Let's find the biaxial strain in the (010) plane at which the density of W2TeSe3 (Imm2) hits 9.38 g/cm³, within 0.01 g/cm³. We use UPET with PET-MAD-S 1.6+D3(BJ) for each run. The list of possible settings is short: -1.5, -1, -0.5 and 0 %. Nothing outside that list can be run.

A first run at −0.5 % gives 9.27 g/cm³. The value so far is too low. We know that stretching a crystal usually lowers its density, so the next setting should be on the side this points to. That is −1.5 %, and it gives 9.41 g/cm³.

The runs at −1.5 % and −0.5 % bracket the target. At −1 %, between them, we get 9.34 g/cm³. There is no setting left to try. Between −1.5 % and −1 %, which are neighbours, the result passes 9.38 g/cm³, but both runs fall outside the tolerance. We report −1.5 % as the closest, with 9.41 g/cm³, and note that a straight line between the two results gives about −1.29 %.